This search concerns SrAgOF (P4/nmm) and its minimum direct gap. The target is 0.42 eV, with a tolerance of 0.01 eV. The setting to vary is the pressure, and the runs use PBE in VASP. We can run calculations at the following settings only: 0, 2, 4 and 8 GPa.

The first run is at 0 GPa. It gives 0.38 eV. The first run was made at a setting at one end of the range, and its value was too low, so only settings on one side remain. The next run therefore uses 2 GPa, which gives 0.42 eV. The result lies within the tolerance. The search took two runs in total.